# Target density among crystals that contain antimony

Which of 12 crystals that contain antimony has a density of 6.2 g/cm³, within 0.1 g/cm³? The density is calculated with PBE in VASP, one candidate at a time. Already available for all candidates is the mean atomic mass:

```
candidate,mean atomic mass (u)
In6SbAs2P3 (P31m),87.79
In3SbP2 (P3m1),88.03
Ga5Sb2As3 (Imm2),81.69
LiSbSe2 (Cm),71.66
Ca2TaSbO6 (P4/mmm),47.89
Li2Hg2Sn2Sb3As (Fmm2),109.27
WMoSb2 (P-3m1),130.83
Ge2Sb2Te4Se (Cm),108.68
Al3Sb2As (I-4m2),66.56
Al2Ga2Sb3As (Cm),79.20
Ga2In2SbAs2P (C2),83.96
Sn4Sb2BrCl (P2/m),104.21
```

Earlier results for crystals that contain antimony show that those with a higher mean atomic mass mostly have a higher density. This guides the choice. Al3Sb2As comes first and yields 4.0 g/cm³. Below the target, so a higher mean atomic mass is needed: Sn4Sb2BrCl, at 104.21 u, gives 5.5 g/cm³. The last two results, joined by a straight line, point to a mean atomic mass near 121.78 u. WMoSb2, at 130.83 u, comes nearest and gives 10.0 g/cm³. A straight line through the last two results puts the target at a mean atomic mass of about 108.35 u. Nearest among those left is Ge2Sb2Te4Se (108.68 u), which gives 5.7 g/cm³. By a straight line through the last two results, the target lies at a mean atomic mass of about 111.26 u, so Li2Hg2Sn2Sb3As (109.27 u) is next: 6.2 g/cm³. This matches 6.2 g/cm³ within the tolerance, so this crystal is the one looked for.